Matching a set elastic constant C33 among crystals of space group P6_3/mmc that contain nitrogen

The question is which of 12 crystals of space group P6_3/mmc that contain nitrogen reaches an elastic constant C33 of 840.2 GPa, within 30.0 GPa. Candidates are calculated one after another using PET-OMAD-S in UPET.

The candidates, with mean nearest-neighbour distance as known from earlier calculations:

\begin{tabular}{lr}
\hline
candidate & mean nearest-neighbour distance (Å) \\
\hline
NbMoN2 & 2.1615 \\
Ba3AgN & 2.8915 \\
AlSn2N & 2.5666 \\
AlCN2 & 1.4681 \\
RuMoN2 & 2.1292 \\
TlCN2 & 1.5743 \\
GaSn2N & 2.5889 \\
Li3N & 2.0400 \\
Hf4AlN3 & 2.3187 \\
MoN2 & 1.6033 \\
AlW2N & 2.3144 \\
GaCN2 & 1.4847 \\
\hline
\end{tabular}

Guide for the choice: in earlier results for crystals of space group P6_3/mmc that contain nitrogen, mean nearest-neighbour distance and elastic constant C33 mostly move in opposite directions, a larger mean nearest-neighbour distance with a lower elastic constant C33. The first candidate is AlW2N. Its elastic constant C33 comes out as 408.3 GPa. That is below the target, so the next candidate should have a smaller mean nearest-neighbour distance: MoN2, whose mean nearest-neighbour distance is 1.6033 Å. It gives 851.8 GPa. Close enough to 840.2 GPa, so this crystal is the one looked for.